# Finding the pressure at which CaTiO3 (cubic perovskite) reaches a target band gap

We seek the pressure at which the band gap of CaTiO3 (cubic perovskite) reaches 2.10 eV within 0.02 eV, using calculations with PBE in the unnamed code. Computations were restricted to -2, -1, 0, 3, 7, 30, 50, 75 and 100 GPa.

A first run at 50 GPa gives 2.20 eV. Too high, but with one run the direction is unknown. A second run at 7 GPa gives 1.96 eV. From a straight line through the last two results, the target lies at about 32.1 GPa. We run at 30 GPa, the nearest setting available, and obtain 2.11 eV. The target of 2.10 eV is thus met within tolerance, after three runs.